The question is which of 14 crystals that contain sodium reaches a band gap of 1.46 eV, give or take 0.10 eV. Each candidate gets its own PBEsol calculation in GPAW 26.7.0. For each candidate, the mean nearest-neighbour distance is already known from earlier calculations, as shown in the table.

```
candidate,structure,mean nearest-neighbour distance (Å)
Na4AlGaNi2F14,C2/m,1.972
Na2Cu3AgCl6,P31m,2.371
Na3CoF6,Fm-3m,2.125
Na6SeC,P-6m2,2.658
NaZnF3,Pnma,2.081
CsNa2As,Heusler,3.321
CsNaPb2Cl6,P4/mmm,3.008
Na2MnF6,Fm-3m,2.010
Na2InPb,F-43m,3.257
NaAl2AgTe4,I-4,2.686
NaAlH4,P4_2/nmc,1.776
Na6BiP,R-3m,3.022
Na2AlNiF7,Imma,1.942
NaLiGa2S4,I-4,2.370
```

In crystals that contain sodium, the trend from earlier results is that the band gap is mostly smaller where the mean nearest-neighbour distance is larger. We'll let that guide the choice.

We begin with Na3CoF6 and get a band gap of 0.00 eV. This is too low. A crystal with a smaller mean nearest-neighbour distance is next. This is Na2AlNiF7, with a mean nearest-neighbour distance of 1.942 Å. It gives 1.44 eV. That's within the tolerance of the target, so we have found our crystal.